### Finding the share of Se replaced by S that gives CdCu2SnSe4 (I-42m) a chosen maximum zone-centre vibration frequency

For CdCu2SnSe4 (I-42m), the maximum zone-centre vibration frequency depends on the share of Se replaced by S. The search seeks a maximum zone-centre vibration frequency of 308 cm⁻¹, within 6 cm⁻¹. The calculations use MACE 0.3.16 with MACE-MPA-0. Runs can be made at 0, 25, 50, 75 and 100 % only.

The search starts at 0 %. This gives 206 cm⁻¹. A result that is too low at an extreme setting leaves settings on one side only. The search therefore continued with 50 %. This run gave 291 cm⁻¹.

The target is still further on. The next run is made at 75 %. It gives 307 cm⁻¹. The value is within the tolerance of the target, so the search stopped.